# Search over thickness of a film with (001) faces for a target band gap in CaS (rock salt)

For CaS (rock salt), the thickness of a film with (001) faces was sought at which the band gap equalled 2.329 eV to within 0.010 eV. All runs used PBEsol in GPAW. Runs were possible only at 5.6, 8.5, 11.3 and 14.1 Å.

A first calculation at 5.6 Å returned 2.586 eV. The search started from an end setting, where the value was found to be too high. This left settings on one side only. 11.3 Å followed and yielded 2.330 eV. This satisfied the target value, 2.329 eV, within the tolerance. The search was stopped after two runs.